## Which of the crystals that contain vanadium has the wanted mean nearest-neighbour distance?

Which of 10 crystals that contain vanadium has a mean nearest-neighbour distance of 2.557 Å, within 0.020 Å? I calculate the mean nearest-neighbour distance with r2SCAN in VASP 6.6.1, one candidate at a time.

The table below gives the mean atomic mass of each candidate, which is known in advance.

```json
[
  {"candidate": "HfVIr6", "structure": "Fm-3m", "mean atomic mass (u)": 173},
  {"candidate": "VCu3Se2S2", "structure": "Cmm2", "mean atomic mass (u)": 58},
  {"candidate": "CeVO4", "structure": "I4_1/amd", "mean atomic mass (u)": 43},
  {"candidate": "VWGe4", "structure": "Pmc2_1", "mean atomic mass (u)": 88},
  {"candidate": "Hf2TiVN4", "structure": "P4mm", "mean atomic mass (u)": 64},
  {"candidate": "TaNbVC3", "structure": "C2/m", "mean atomic mass (u)": 60},
  {"candidate": "V5CrSi2", "structure": "P-4m2", "mean atomic mass (u)": 45},
  {"candidate": "NbV2N3", "structure": "P-6", "mean atomic mass (u)": 39},
  {"candidate": "VO", "structure": "Pm-3m", "mean atomic mass (u)": 33},
  {"candidate": "VW2Si6", "structure": "Immm", "mean atomic mass (u)": 65}
]
```

Earlier results on crystals that contain vanadium link a higher mean atomic mass to a larger mean nearest-neighbour distance in most cases, and I rely on that when picking candidates.

1. My first calculation is for NbV2N3, and it gives 1.958 Å.
2. To bring the value up, I go to a crystal with a higher mean atomic mass: VWGe4 (88 u). It gives 2.570 Å.

This crystal meets the requirement, so no further candidates need to be checked.